We want to find, among 10 crystals of space group P3m1, one with a band gap of 0.8 eV give or take 0.1 eV. Each candidate is calculated in turn using CP2K with PBE. The geometries going into these calculations come from a prior relaxation with PBEsol.

The table below lists the mean atomic mass of each candidate, which is already known.

```
candidate    mean atomic mass (u)
MgZn2CdO4                      41
TaNbCN                         75
HfNbCN                         74
LaFeO3                         49
TiSn3O8                        44
AlIn3N4                        53
Li2BrCl                        32
Ti3Nb3Al2C4                    44
Y4AlGaAs6                      75
NiAuPdSn                      120
```

Earlier results for crystals of space group P3m1 show that those with a higher mean atomic mass mostly have a smaller band gap. This guides which candidate to try next.

To begin, we calculate NiAuPdSn and obtain 0.0 eV. Below target. Going to a lower mean atomic mass, we calculate TaNbCN (75 u) and get 0.0 eV. Since we fell short, the next choice is AlIn3N4, with a lower mean atomic mass of 53 u. Its result is 0.3 eV. We need to go up, so we try TiSn3O8, whose mean atomic mass of 44 u is lower. The calculation gives 2.2 eV. From the last two results, a linear estimate gives a mean atomic mass of about 51 u. LaFeO3, at 49 u, is the closest remaining candidate, and the calculation gives 0.8 eV. This crystal meets the target within the tolerance. The search took five runs in total.